At which biaxial strain in the (0001) plane does the minimum optical phonon frequency of Mg2AsI (R3m) come to 32.98 cm⁻¹, within 1.00 cm⁻¹? This is answered by LDA calculations carried out in SIESTA. Runs are restricted to -3, -1.5, 0, +1.5 and +3 %, and no other settings can be used.

The calculation at 0 % yields 38.20 cm⁻¹. The value is too high. To find which way to go, a run at −1.5 % is made, giving 35.51 cm⁻¹.

The linear estimate based on the last two runs is −2.9 %. Taking the nearest available setting, −3 %, yields 30.69 cm⁻¹. No setting meets the target. The target of 32.98 cm⁻¹ lies between the results for the neighbouring settings −3 % and −1.5 %, but neither result is within the tolerance. The closest is −3 %, with 30.69 cm⁻¹. A straight-line interpolation between the two reaches the target at about −2.3 %.